Calculations with PET-OMAD-S in UPET, one candidate at a time, are to find which of 10 crystals of space group Amm2 that contain germanium has a bulk modulus of 153.7 GPa within 6.0 GPa. For each candidate the volume per atom is known from earlier calculations and appears in the following table.

| candidate | volume per atom (Å³) |
|---|---|
| Ca2AgGe | 24.855 |
| WMoSi2Ge2 | 14.088 |
| V2Si3Ge | 12.931 |
| Cs2HgGeCl6 | 29.252 |
| ZrWSi2Ge2 | 15.416 |
| Ca2GaGe | 24.667 |
| WGeO5 | 12.419 |
| W2SiGe3 | 14.524 |
| W2Si3Ge | 13.760 |
| Ti2Pd3WGe3 | 15.110 |

Among crystals of space group Amm2 that contain germanium, a larger volume per atom has mostly come with a lower bulk modulus in earlier results, which guides the selection.

Starting with V2Si3Ge, the result is 167.3 GPa. Since the result lies above the target, the next candidate should have a larger volume per atom. The choice is WMoSi2Ge2 (14.088 Å³), giving 193.8 GPa. The rule of thumb fails for WMoSi2Ge2, whose result moved away from the target, so more than the volume per atom is at work. The search goes on. Since the result lies above the target, the next candidate should have a larger volume per atom. The choice is ZrWSi2Ge2 (15.416 Å³), giving 155.6 GPa. This crystal is therefore the one sought, found after three runs.